### Search of single layers for a set value of electron affinity

Among 9 single layers, one with an electron affinity of 4.181 eV is wanted, to within 0.060 eV. The electron affinity is obtained for each candidate in turn with PBEsol, using SIESTA 5.4.2. Before these calculations, the crystal structures were relaxed with PBE+D3(BJ).

The following table lists the band gap of the candidates, drawn from calculations carried out earlier.

| candidate | band gap (eV) |
|---|---|
| NbSe2Br2 | 1.04 |
| ZrSe2 | 0.37 |
| PtS2 | 1.79 |
| ZrHfS4 | 1.00 |
| WMo2S6 | 1.73 |
| HfSnS4 | 0.19 |
| MoS2 | 1.80 |
| WMoSe4 | 1.59 |
| HfSn2Se6 | 0.31 |

Previous work on single layers shows that a larger band gap usually goes with a smaller electron affinity. Within single layers, this serves as a guide when choosing which candidate to calculate. The search starts with ZrSe2, which gives 5.214 eV. This is too high, so the next candidate has a larger band gap: ZrHfS4, with 1.00 eV. It gives 5.395 eV. This goes against the rule of thumb: ZrHfS4 lies further from the target, showing that band gap is not the whole story. The search goes on. Since the result exceeds the target, PtS2 is chosen next for its larger band gap of 1.79 eV. Its value is 4.697 eV. Since the result exceeds the target, MoS2 is chosen next for its larger band gap of 1.80 eV. Its value is 4.239 eV. This is the crystal sought, as its value is close enough to 4.181 eV.